### Adjusting the pressure to reach a target c-axis lattice thermal conductivity at 300 K in SiC (P3m1)

The task was to determine the pressure that brings the c-axis lattice thermal conductivity at 300 K of SiC (P3m1) to 415.25 W/(m K) within 4.00 W/(m K). I used PET-MAD-S 1.6 in UPET for this. Only the settings 0, 2.5, 5 and 7.5 GPa can be run, and no values in between.

A first run at 0 GPa gave a value of 363.08 W/(m K). 2.5 GPa was tried next, because the first run, made at the end of the range of settings, gave a value that was too low and left candidates on one side only. It gave 390.40 W/(m K). Drawing a straight line through the last two results, one arrives at about 4.8 GPa. The closest setting available is 5 GPa, and it gave 417.45 W/(m K). With this result the target is met within the tolerance, after three runs.